A search over biaxial strain in the (0001) plane for a chosen maximum zone-centre phonon frequency without LO shift of BAs (P6_3/mmc)

For BAs (P6_3/mmc), the question was at which biaxial strain in the (0001) plane its maximum zone-centre phonon frequency without LO shift would equal 793.26 cm⁻¹, to within 3.00 cm⁻¹. Runs with rev-vdW-DF2 in Quantum ESPRESSO 7.5 were made to answer it. The calculations were restricted to the settings -1, -0.5, 0, +0.5 and +1 %, and no other values were accessible.

Starting at 0 %, the first result was 817.59 cm⁻¹.

Too high a value had been obtained, and with only one run the direction was unclear. At -0.5 %, the second run gave 833.76 cm⁻¹.

Since the last step had led away from the target, the search turned to the other side, to +0.5 %, which gave 801.66 cm⁻¹.

Since the last step had not gone far enough, the search continued in the same direction to +1 %, which gave 785.98 cm⁻¹.

Although the target of 793.26 cm⁻¹ fell between the results for the neighbouring settings +0.5 % and +1 %, both missed it by more than the tolerance. The best of them was +1 %, which gave 785.98 cm⁻¹. A linear estimate put the target at about +0.77 %.

The complete sequence of runs is summarised in the table that follows.

```
strain (%)  max. phonon at Γ, no LO shift (cm⁻¹)
0                                         817.59
-0.5                                      833.76
0.5                                       801.66
1                                         785.98
```